### Selecting from crystals of space group P4/nmm by volume per atom

Among 16 crystals of space group P4/nmm, we looked for a volume per atom of 21.74 Å³, within 0.50 Å³. The volume per atom was computed with PET-OMat-S in UPET for one candidate at a time.

The known mean atomic mass of every candidate is listed below.

| candidate | mean atomic mass (u) |
|---|---|
| Co2As | 64.3 |
| NbCrN | 53.0 |
| TiAl4Cu | 36.6 |
| LiBeSb | 45.9 |
| ZrGeTe | 97.2 |
| ScGaN2 | 35.7 |
| LuS2 | 79.7 |
| FeS | 44.0 |
| LiFeAs | 45.9 |
| ScInN2 | 46.9 |
| Li2TiSiO5 | 18.9 |
| HfBrCl | 97.9 |
| ZrTiSi | 55.7 |
| ScAlN2 | 25.0 |
| Nb2NiWMo4 | 101.5 |
| TiBeCdPb2 | 116.7 |

Among crystals of space group P4/nmm, a higher mean atomic mass mostly goes with a larger volume per atom, according to earlier results. This trend guided the search. Li2TiSiO5 was calculated first. It gives 10.44 Å³. The result falls short of the target. ZrGeTe, with its higher mean atomic mass of 97.2 u, gives 21.95 Å³. The result lies within the tolerance. This crystal is the one sought for a target of 21.74 Å³, found after two runs.